At which biaxial strain in the (001) plane does the density of BaTiO3 (cubic perovskite) reach 6.18 g/cm³, within 0.01 g/cm³? This is answered here by calculations with PBEsol in VASP. The data set covers the settings -1.5, -0.75, 0, +0.75 and +1.5 % and no others.

At +0.75 %, the starting point, the result is 6.06 g/cm³. The value so far is too low. Since stretching a crystal usually lowers its density, the next setting to try is 0 %, which gives 6.12 g/cm³.

A linear estimate from the last two results puts the target near -0.75 %. We run the closest available setting, -0.75 %, and obtain 6.18 g/cm³. That result is close enough to the target of 6.18 g/cm³, and no further runs are needed.